We determine at what share of Ge replaced by Sn the lattice parameter c of Si4Ge5C3 (Cm) comes to 9.102 Å within a tolerance of 0.050 Å. The calculations are carried out with PBE in SIESTA. Within the present set of calculations, the setting can take only the values 0, 20, 60, 80 and 100 %, and values in between are not accessible.

We begin at 0 %, where the calculation yields 8.649 Å. The extreme setting used in the first run produced a value that was too low, which leaves only one side of the range open. The run with 20 % follows and gives 8.834 Å. Fitting a straight line to the last two results suggests a setting of about 49 %. The run at 60 %, which is closest to this estimate, gives 9.120 Å. This lies within the tolerance around the target of 9.102 Å, so the search ends here after three runs.

The following table gives every run of the procedure in the sequence in which it was performed.

```
share replaced (%)	c (Å)
0	8.649
20	8.834
60	9.120
```